For Ba3WO6 (R-3), the biaxial strain in the (0001) plane giving a density of 6.28 g/cm³, within 0.01 g/cm³, is located through PBEsol calculations in VASP. Runs are possible only at -0.8, 0, +0.8 and +1.6 %.

At 0 %, the result is 6.35 g/cm³.

The current value is too high, and stretching a crystal usually lowers its density. The search therefore moves to +1.6 %. The result there is 6.28 g/cm³.

The target is met within the tolerance, which ends the search.